We searched for the biaxial strain in the (001) plane that brought the volume per atom of ZrC (rock salt) to 13.337 Å³, within 0.020 Å³, using rev-vdW-DF2 calculations performed with CP2K. The grid of settings comprised 0, +0.75, +1.5 and +2.25 % only.

The search began at 0 %, where the value was 12.890 Å³. The value obtained so far was too low. Since stretching a crystal usually gives it more volume, the next run used +0.75 %, which gave 13.041 Å³. The straight line through the previous two runs crossed the target at about +2.22 %. At +2.25 %, the setting nearest to this, the value was 13.349 Å³. This agreed with the target of 13.337 Å³ within the tolerance, and no more runs were needed after three runs.